The question was which of 13 crystals of space group Cmcm has a formation energy of -1.408 eV/atom, within 0.100 eV/atom. I calculated the formation energy one candidate at a time with PBEsol in VASP 6.6.1.

Below is the mean atomic mass of each candidate, which was known beforehand.

| candidate | mean atomic mass (u) |
|---|---|
| InSb | 118.3 |
| MgCdCuO3 | 41.4 |
| TaMo2 | 124.3 |
| Nb2O5 | 38.0 |
| K2NiAs2 | 57.3 |
| AlSb | 74.4 |
| CaVO3 | 27.8 |
| Li4PbO4 | 33.2 |
| NaIBr2O2 | 56.9 |
| HfAl2O5 | 39.1 |
| GaSb | 95.7 |
| BaCu2S3 | 60.1 |
| RuPbO3 | 71.3 |

For crystals of space group Cmcm, previous results suggest that the mean atomic mass and the formation energy mostly rise together. Candidates with a higher mean atomic mass should therefore have a higher formation energy, and I chose on that basis. The first candidate was RuPbO3, and its formation energy came out as -1.071 eV/atom. To bring the value down, I chose BaCu2S3, with a lower mean atomic mass of 60.1 u, and it gave -0.822 eV/atom. Against the rule of thumb, BaCu2S3 took the result further from the target, which shows that the mean atomic mass isn't all that matters. To bring the value down, I chose MgCdCuO3, with a lower mean atomic mass of 41.4 u, and it gave -1.386 eV/atom. That puts it within the tolerance, so I stopped the search with this crystal.